The density of 10 crystals that contain tantalum is calculated one candidate after another with LAK in VASP, until one is within 0.300 g/cm³ of 6.412 g/cm³.

Known values of mean atomic mass for each candidate are given in the table.

```
candidate    structure  mean atomic mass (u)
SrTaSbO6         F-43m                 54.04
TaRu3       Cu3Au type                121.04
Na2TaNbO6         Pmm2                 41.58
TiTaCo5Ru         Pmm2                 78.07
Ta2NbMo3        P4/mmm                123.78
TaW2              Fmmm                182.88
HfTi2TaSi4        Pmmm                 70.94
TaC          NiAs type                 96.48
TaNbP2              Pc                 83.95
TaMoN2           P-3m1                 76.23
```

The choice was guided by earlier results for crystals that contain tantalum, in which a higher mean atomic mass mostly comes with a higher density.

1. Starting with TaMoN2, the calculated density is 11.805 g/cm³.
2. Since the value is too high, the next candidate should have a lower mean atomic mass. Na2TaNbO6 (41.58 u) is chosen and gives 5.378 g/cm³.
3. A straight line through the last two results puts the target at a mean atomic mass of about 47.15 u. Of the crystals left, SrTaSbO6 comes nearest, at 54.04 u, and gives 6.551 g/cm³.

This crystal is therefore the one that was looked for.